This brief searches 11 crystals that contain germanium for an effective electron mass of 0.869 mₑ within 0.030 mₑ. Candidates are calculated one by one with mBJ in VASP 6.6.1. Structures come from an earlier relaxation with PBE.

Earlier calculations give the following minimum direct gap for each candidate.

| candidate | minimum direct gap (eV) |
|---|---|
| Hf5GeN8 (I-4) | 3.036 |
| Mg4SiGe3N8 (P1) | 3.870 |
| ZrGe2N4 (R3m) | 1.760 |
| GeSn3O8 (Pmmm) | 2.044 |
| TiGeO3 (Amm2) | 2.543 |
| ZrTiGe2O6 (P4/mmm) | 2.489 |
| SiGePb2O8 (C2/m) | 0.530 |
| SiGe3Sn4N8 (P1) | 2.110 |
| HfSi2GeO8 (I-4m2) | 2.770 |
| Si3Ge3N8 (P-6) | 4.148 |
| Mg2GeSnN4 (Pc) | 2.954 |

For crystals that contain germanium, earlier data link a larger minimum direct gap to a larger effective electron mass in most cases, and this steers the selection.

Candidate one is ZrGe2N4: 0.191 mₑ. Too low, so the search moves to a larger minimum direct gap and takes Hf5GeN8, with 3.036 eV. The result is 0.872 mₑ. The result is close enough to the target, and the search among crystals stops here.